### Share of Ge replaced by C as a control on the mean nearest-neighbour distance of Si5Ge3 (P-43m)

The task was to find the share of Ge replaced by C that brought the mean nearest-neighbour distance of Si5Ge3 (P-43m) to 2.121 Å, within 0.020 Å. Calculations were done with LDA in CP2K. Only the settings 0, 33.3, 66.7 and 100 % were accessible to the calculations.

The search began at 66.7 %, with a result of 2.040 Å.
As the value was too low and the direction unclear, we made a second run at 33.3 %. The result was 2.118 Å.
This was within the tolerance, and the search ended after two runs.